## Finding the strain along [111] under uniaxial stress that gives CoSi (P2_13) a target volume per atom

Using HSE06 as run in VASP 6.6.1, calculations are performed for CoSi (P2_13) at several values of the strain along [111] under uniaxial stress until its volume per atom lies within 0.01 Å³ of 10.39 Å³. The calculations are possible at the settings -1, 0, +1 and +2 % and at no others.

Starting at 0 %, the calculation returns 10.36 Å³. So far the value is too low. Since stretching a crystal usually gives it more volume, the next setting should lie on the side that corrects this, and +1 % was chosen. It gave 10.41 Å³. Since the target of 10.39 Å³ falls between the results for 0 % and +1 %, and these are neighbouring settings, no setting in between is available to try. Neither result is within the tolerance, so the search stops here. The better of the two is +1 %, with 10.41 Å³, and interpolating linearly gives about +0.6 % as the point where the target would be met.